To find a maximum atomic spin moment of 3.37 μB, within 0.08 μB, among 9 crystals that contain lanthanum, I ran LDA calculations in CP2K for one candidate after another. The crystal structures had been relaxed with PBEsol before these calculations. The density of states near the Fermi level of each candidate is known from earlier calculations and is listed below.

```
candidate                  DOS within 0.2 eV of the Fermi level (states/eV per atom)
LaMnGe (P4/nmm)                                                                  0.9
LaMnZn2 (P4/mmm)                                                                 0.8
LaCo5 (P6/mmm)                                                                   1.5
La2MnFeO6 (R-3)                                                                  0.3
La2CoP2Se (P-6m2)                                                                1.0
La2TiMnS6 (Fm-3m)                                                                0.4
LaFeO3 (cubic perovskite)                                                        0.4
La2FeP2Se (P-6m2)                                                                0.6
LaCo2P2 (I4/mmm)                                                                 0.7
```

For crystals that contain lanthanum, previous results indicate that the density of states near the Fermi level and the maximum atomic spin moment tend to move in opposite directions: where the density of states near the Fermi level is higher, the maximum atomic spin moment is mostly smaller. This informs the order of candidates.

1. Starting with La2CoP2Se, the result is 2.19 μB.
2. The value is too low. Moving to a lower density of states near the Fermi level, the next candidate was La2FeP2Se, with 0.6 states/eV per atom, and it gave 3.42 μB.

This is the crystal in question, and the search ends after two runs.